This search goes through 9 single layers looking for an electron affinity of 4.540 eV, within 0.090 eV. We run PBEsol in GPAW on one candidate at a time. The table below collects the band gap of each candidate, taken from earlier calculations.

```
candidate   band gap (eV)
ZrHfSnSeS5           0.74
ZrSn3S8              0.68
CaCdCl4              4.12
AsP                  0.54
Mo3Te2Se4            1.39
Hf2TeSe3             0.00
Hf2SnS6              1.02
Mg2GeBr6             3.04
ZrHfSn2S8            0.23
```

In earlier results for single layers, those with a larger band gap have tended to show a smaller electron affinity, and we use that to choose the next candidate.

We began with Mo3Te2Se4, whose electron affinity comes out at 3.741 eV. The value is too low, so we went for ZrHfSn2S8, which has a smaller band gap of 0.23 eV. It gives 6.285 eV. A linear estimate from the last two results points to a band gap near 1.03 eV. The nearest remaining candidate is Hf2SnS6 (1.02 eV), which gives 5.487 eV. The search ends here without a match. Going by the results so far and the rule that guided the search, the crystal we want should have a band gap between 1.02 eV and 1.39 eV, but none of the untried candidates falls in that range. The closest result came from Mo3Te2Se4, at 3.741 eV.